Among 9 films that contain gallium, we seek one whose electron affinity is 3.908 eV within 0.050 eV, calculating candidates one by one with optB88-vdW in CP2K 2026.2. The calculations start from structures that had been relaxed with PBE. From earlier work, the band gap is available for each of the candidates, and is collected in the following table.

\begin{tabular}{lrrr}
\hline
candidate & crystal structure & film & band gap (eV) \\
\hline
VGaC2(10-10) & P6\_3mc & 14.3 Å & 0.2 \\
GaAs(110) & zinc blende & 16.3 Å & 0.6 \\
Al3Ga2SbAs4(11-20) & R3m & 6.2 Å & 0.3 \\
Ga2PN(11-20) & P3m1 & 7.1 Å & 1.0 \\
K3GaP2(110) & C2/c & 21.8 Å & 1.0 \\
AlGaIn2N4(11-20) & P3m1 & 8.4 Å & 0.7 \\
AlGa4As5(11-20) & R3m & 8.1 Å & 1.1 \\
AlGaB2N4(11-20) & P3m1 & 4.3 Å & 1.5 \\
Al4GaSbAs4(11-20) & R3m & 4.1 Å & 1.8 \\
\hline
\end{tabular}

In earlier results for films that contain gallium, the band gaps and electron affinities have mostly moved in opposite directions, a larger band gap usually meaning a smaller electron affinity. The selection follows this pattern.

Starting with Al4GaSbAs4(11-20), one obtains an electron affinity of 3.655 eV.

To raise the result, a candidate with a smaller band gap is needed, and AlGaB2N4(11-20) (1.5 eV) is calculated next, giving 3.760 eV.

On a linear estimate from the last two results, the target corresponds to a band gap of roughly 1.1 eV. The closest remaining candidate is AlGa4As5(11-20), at 1.1 eV, which yields 3.925 eV.

This is the crystal that was looked for, and no further candidates need be examined.